# Biaxial strain in the (10-10) plane needed to reach a target density in GaN (wurtzite)

At which biaxial strain in the (10-10) plane does the density of GaN (wurtzite) reach 5.908 g/cm³, within 0.020 g/cm³? This is answered here by calculations with r2SCAN in VASP. The runs were limited to -2, -1, 0, +1 and +2 %, and any answer has to be chosen from among these settings.

Run one is made at -1 %. It gives 6.163 g/cm³.

Because stretching a crystal usually lowers its density, a result that is too high tells us which side to search on. The next run uses +1 % and gives 5.997 g/cm³.

A linear estimate from the last two results puts the target near +2.1 %. We run the closest available setting, +2 %, and obtain 5.914 g/cm³.

This is within the tolerance, so the search ends here.